The task is to pick out, from 14 crystals that contain aluminium, one that has a formation energy of -1.1659 eV/atom within 0.0500 eV/atom. We calculate the formation energy for a single candidate at a time with PBEsol, run in VASP.

We can draw on earlier calculations here, since they give the mean nearest-neighbour distance of every candidate. The table that follows summarizes them.

<table>
<tr><th>candidate</th><th>mean nearest-neighbour distance (Å)</th></tr>
<tr><td>AlInAsP3 (P3m1)</td><td>2.3952</td></tr>
<tr><td>CeAlGe (I4_1md)</td><td>2.6873</td></tr>
<tr><td>Ti3Nb2Al11 (P4mm)</td><td>2.7462</td></tr>
<tr><td>Al5Ga3N8 (P1)</td><td>1.8995</td></tr>
<tr><td>TiNb3Al2Rh6 (P-3m1)</td><td>2.5549</td></tr>
<tr><td>AlAu3 (Cu3Au type)</td><td>2.8561</td></tr>
<tr><td>Al3InNi2 (Fmm2)</td><td>2.5049</td></tr>
<tr><td>AlGaCu2O4 (Imm2)</td><td>1.8733</td></tr>
<tr><td>Y3Al2InN6 (P31m)</td><td>2.0210</td></tr>
<tr><td>Al2BiSe4 (P4/nnc)</td><td>2.4876</td></tr>
<tr><td>AlBiO4 (I-4)</td><td>1.8044</td></tr>
<tr><td>Al7AsP6 (R3m)</td><td>2.3734</td></tr>
<tr><td>Al4GaIn5P10 (Pm)</td><td>2.4094</td></tr>
<tr><td>TiAl3 (P4/mmm)</td><td>2.7725</td></tr>
</table>

Earlier work on crystals that contain aluminium shows a trend that helps here, since a larger mean nearest-neighbour distance tends to come with a higher formation energy. Following this trend, we can pick the next candidate more sensibly.

For Al4GaIn5P10, the first candidate, the result is -0.3424 eV/atom. To bring the value down toward the target, we pick a crystal with a smaller mean nearest-neighbour distance, namely AlGaCu2O4 with 1.8733 Å. It yields -1.7739 eV/atom. From a linear estimate based on the last two results, the target lies at a mean nearest-neighbour distance of about 2.1010 Å. Among those left, Y3Al2InN6 is nearest (2.0210 Å) and gives -1.1880 eV/atom. That is close enough to -1.1659 eV/atom, which makes this crystal the one we wanted. We needed three runs to find it.